## Setting the uniaxial stress of AlAs (zinc blende) by means of strain along [001] under uniaxial stress

At which strain along [001] under uniaxial stress does the uniaxial stress of AlAs (zinc blende) come to 1.8 GPa, within 0.2 GPa? The search answers this with PBE calculations in VASP 6.6.1. Calculations are available only at -2.4, -1.2, +1.2 and +2.4 %.

At −2.4 %, the first run gives −1.6 GPa. A result that is too low calls for a change of setting. The change is chosen because more stretching needs more tensile stress. −1.2 % is taken next. It yields −0.8 GPa. The last two runs define a straight line. It meets the target at about +2.7 %. The next run is at +2.4 %, the nearest available setting, and gives 1.8 GPa. This is within the tolerance. The search ends here.